Our aim was to locate the pressure at which InSb (zinc blende) has a band gap of 0.16 eV, allowing a deviation of 0.02 eV, and we did this through a series of r2SCAN calculations in VASP. The calculations could only be carried out at 0, 1, 2 and 3 GPa, so the answer has to be read from these settings.

The first run, at 2 GPa, gave 0.28 eV.

That was higher than wanted, but one run could not show which way to go, so we probed at 1 GPa as well and found 0.15 eV.

That is close enough to the target of 0.16 eV, and no further runs were needed.

An interpolation between the runs puts the setting for exactly 0.16 eV at roughly 1.08 GPa.